Calculations with PBE, performed in GPAW 26.7.0, are used to locate the biaxial strain in the (010) plane at which InOF (Fddd) has a volume per atom of 12.913 Å³, within 0.010 Å³. Within this study, a crystal can be computed at -0.75, 0, +0.75 and +1.5 % only.

The search begins at 0 %, where the result is 13.014 Å³.

It is well established that stretching a crystal usually gives it more volume. As the current result was too high, the setting −0.75 % was the sensible next choice, and it returned 12.919 Å³.

This meets the target within the tolerance, and two runs were needed in all.